To find a crystal among 8 films with (11-20) faces with a surface energy of 1.5 J/m² (within 0.1 J/m²), I calculated candidates one at a time using PBE in the unnamed plane-wave code. The table below lists the mean nearest-neighbour distance of each candidate, as known from earlier calculations.

```
candidate        crystal structure   film  mean nearest-neighbour distance (Å)
Cd5Te4Se(11-20)                R3m  6.9 Å                               2.7622
GePb4C3(11-20)                P3m1  9.8 Å                               2.3246
Al4NiCu2(11-20)                R3m  4.1 Å                               2.5374
Pb4SeS3(11-20)                R-3m  6.4 Å                               2.7695
Ti2AlN(11-20)             P6_3/mmc  7.5 Å                               2.2050
In2SbP(11-20)                 R-3m  8.0 Å                               2.7599
Al3NiPt(11-20)                P3m1  8.3 Å                               2.4697
PtTeSe(11-20)                 P3m1  9.8 Å                               2.5282
```

Going by earlier results for films with (11-20) faces, those with a larger mean nearest-neighbour distance mostly have a lower surface energy. This guides which one to try.

1. I began with Ti2AlN(11-20) and got a surface energy of 2.2 J/m².
2. Too high. Moving to a larger mean nearest-neighbour distance, the next candidate is Al3NiPt(11-20) at 2.4697 Å, giving 1.5 J/m².

It falls within the tolerance, so the crystal has been found.